This section follows a search for the thickness of a hydrogen-capped film with (11-20) faces that brings the electron affinity of SiGe (P-6m2) to 3.42 eV, with a tolerance of 0.01 eV, based on PBE runs in GPAW 26.7.0. Before these calculations, all structures were relaxed with r2SCAN. Runs are available at 5.9, 7.8, 9.8 and 11.7 Å and at no other settings, which means the setting in question can only be one of these.

The search begins at 7.8 Å, where the result is 3.25 eV. As the result is too low and the direction of change is not yet known, the next run is placed at 9.8 Å, which yields 3.33 eV. The last step went in the right direction but not far enough, so the next run goes further, to 11.7 Å, and gives 3.42 eV. The result is within the tolerance of the target, which concludes the search.